The biaxial strain in the (001) plane required for a target density in K2CuAuO4 (Amm2)

We sought the biaxial strain in the (001) plane at which the density of K2CuAuO4 (Amm2) reaches 4.709 g/cm³ within 0.010 g/cm³, using PBEsol calculations in Quantum ESPRESSO 7.5. Calculations are available only at the following settings: -2, -1, 0, +1 and +2 %.

We began at 0 %, which yields 4.595 g/cm³. Because stretching a crystal usually lowers its density, a value that is too low indicates on which side the target lies. The next run was therefore made at -1 % and yielded 4.644 g/cm³.

The straight line through the last two points meets the target at roughly -2.3 %. We therefore ran -2 %, the nearest available setting, and obtained 4.705 g/cm³. This lies within the tolerance of the target value, and the search therefore stops here.

For reference, all calculations are collected below in the sequence in which they were carried out.

| strain (%) | density (g/cm³) |
|---|---|
| 0 | 4.595 |
| -1 | 4.644 |
| -2 | 4.705 |